### Selecting from crystals that contain manganese by transverse speed of sound

Using UPET with PET-OMat-S, we go through 14 crystals that contain manganese, one at a time, to find a transverse speed of sound of 4.141 km/s within 0.060 km/s. From earlier calculations we already know the mean nearest-neighbour distance of each candidate:

```
candidate           mean nearest-neighbour distance (Å)
CaMnFeP2 (I-4m2)                                   2.38
MnCoNi2 (P3m1)                                     2.46
VMnP2 (P-3m1)                                      2.33
MnFeNi5Pd (Pmm2)                                   2.51
MnFe2Co2 (C2/m)                                    2.45
MnInNiCu (P4/nmm)                                  2.63
MnFeCo6 (Fm-3m)                                    2.50
V3Mn3Sn2 (P-6m2)                                   2.53
MnFe2Co5Pt2 (P4mm)                                 2.47
MnFe7CoNi5 (P4mm)                                  2.50
MnFe2CoNi8 (P4mm)                                  2.49
MnFe2Co (P3m1)                                     2.41
ScMn2BiO6 (R3)                                     2.04
Mn3Ge (Pm-3n)                                      2.34
```

Among crystals that contain manganese, a larger mean nearest-neighbour distance has mostly gone with a lower transverse speed of sound in earlier results, which helps us decide what to try.

1. The first candidate is MnFe2Co2, with a transverse speed of sound of 3.192 km/s.
2. Since the result is below the target, we pick a crystal with a smaller mean nearest-neighbour distance, namely VMnP2 (2.33 Å). It gives 4.116 km/s.

This is close enough, so the search ends with this crystal after two runs.